Target: a volume per atom of 29.44 Å³ ± 0.02 Å³ for CdPbSeS (P6_3mc). Setting varied: strain along [0001] under uniaxial stress. Method: PBE in VASP. Runs are available only at -2.25, -1.5, -0.75 and 0 %.

We begin at 0 % and obtain 29.68 Å³. The result so far is too high. Since stretching a crystal usually gives it more volume, the next run uses -1.5 %, which gives 29.43 Å³. This meets the target of 29.44 Å³ within the allowed deviation. No further runs are needed.